**Searching crystals of four elements for a chosen maximum zone-centre phonon frequency without LO shift**

A maximum zone-centre phonon frequency without LO shift of 258.35 cm⁻¹, within 20.00 cm⁻¹, is wanted from one of 12 crystals of four elements. Calculations with PET-OMat-S in UPET test the candidates one after another.

Earlier calculations give the volume per atom of each candidate:

| candidate | structure | volume per atom (Å³) |
|---|---|---|
| Cu3Ag3SnBi | Pmm2 | 18.091 |
| Ca2VAsO6 | I4/m | 11.196 |
| Li2VBiS6 | R-3 | 20.145 |
| BaLa3Sb3S | P-6m2 | 40.011 |
| Mn4AlInC2 | P-6m2 | 11.836 |
| TaInCoRu | P4mm | 15.747 |
| ZrHfV2N4 | Cmmm | 10.642 |
| TiCoCuPd | P4mm | 13.360 |
| MnIn2FeCu4 | R-3m | 14.616 |
| BaCo2CO | Fmmm | 17.492 |
| LuScFe4O8 | C2/m | 12.364 |
| TiTaNb5N7 | I4mm | 10.830 |

A guide for crystals of four elements: when the volume per atom is larger, the maximum zone-centre phonon frequency without LO shift is mostly lower. Earlier results show this.

1. Starting with MnIn2FeCu4, we obtain 193.12 cm⁻¹.
2. This lies below the target. We move to a smaller volume per atom and pick Mn4AlInC2 (11.836 Å³). It gives 613.87 cm⁻¹.
3. Assuming a straight line through the last two results, the target lies at a volume per atom of about 14.185 Å³. We pick TiCoCuPd, whose volume per atom of 13.360 Å³ is closest, and get 269.38 cm⁻¹.

This crystal fits. No further candidate is needed.